Share of Fe replaced by Zn as a control on the density of states near the Fermi level of Fe (bcc)

We search for the share of Fe replaced by Zn that brings the density of states near the Fermi level of Fe (bcc) to 0.768 states/eV per atom, with a tolerance of 0.008 states/eV per atom. Each run uses r2SCAN in VASP. The calculations can be set up for the following settings and no others: 0, 3.12, 6.25 and 12.5 %.

At 3.12 %, the first calculation yields 0.733 states/eV per atom.

This is too low, and one run does not show which way to go. A second run at 0 % gives 0.766 states/eV per atom. The value is close enough to the target, so the search ends after two runs.